This search looks for the biaxial strain in the (0001) plane that gives NaScO2 (R-3m) a basal-plane lattice thermal conductivity at 300 K of 9.3 W/(m K), with a tolerance of 0.3 W/(m K). All runs use PET-OMat-S in UPET. The available settings are limited to -1, 0, +1 and +2 %.

Starting at +2 % gives a value of 8.6 W/(m K). Run one, at the end of the available range, fell short of the target. This left settings on a single side only. The next choice was 0 %, with a result of 11.9 W/(m K). The results at 0 % and +2 % bracket the target. At +1 %, between them, the value is 10.2 W/(m K). Settings +1 % and +2 % are next to each other and their results enclose the target of 9.3 W/(m K). Neither is close enough. The closer of the two is +2 %, at 8.6 W/(m K). On a straight line between them, the target lies near +1.6 %.

The complete sequence of runs is given in the following table.

| strain (%) | basal-plane lattice thermal conductivity at 300 K (W/(m K)) |
|---|---|
| 2 | 8.6 |
| 0 | 11.9 |
| 1 | 10.2 |